Finding a target c/a ratio among crystals of space group P4/mmm

We search 10 crystals of space group P4/mmm for a c/a ratio of 1.283 within 0.040, running PBEsol in the unnamed plane-wave code on one candidate after another.

Each candidate's mean atomic mass is already known and appears below.

| candidate | mean atomic mass (u) |
|---|---|
| Ga2Cu | 67.66 |
| HfCo7 | 73.88 |
| TaRu | 141.01 |
| CuAu | 130.26 |
| MnIr | 123.58 |
| CoPt | 127.01 |
| AlTlF4 | 51.23 |
| Ba2CuHgO4 | 75.35 |
| NbRu | 96.99 |
| TiAl | 37.42 |

Among crystals of space group P4/mmm, those with a higher mean atomic mass mostly have a smaller c/a ratio, according to earlier results. We use this to choose the next candidate. Starting with CoPt, we obtain 1.377. The result exceeds the target. We move to a higher mean atomic mass and take CuAu (130.26 u), which yields 1.264. That result matches the target within the tolerance, and this crystal is the one the search looks for.